Tuning the density of GaInAs2 (P-4m2) by strain along [110] under uniaxial stress

The density of GaInAs2 (P-4m2) is to reach 5.157 g/cm³, within 0.004 g/cm³, by a suitable choice of strain along [110] under uniaxial stress. Calculations with PBE in GPAW 26.7.0 find it. The available settings are limited to -1.5, 0, +1.5 and +3 %.

The first run, at 0 %, gives 5.213 g/cm³. Because stretching a crystal usually lowers its density, a result that is too high calls for +1.5 % next. It gives 5.186 g/cm³. The last two runs, joined by a straight line, meet the target at about +3.1 %. At +3 %, the nearest setting, the result is 5.157 g/cm³. This lies within the tolerance, so the search ends after three runs.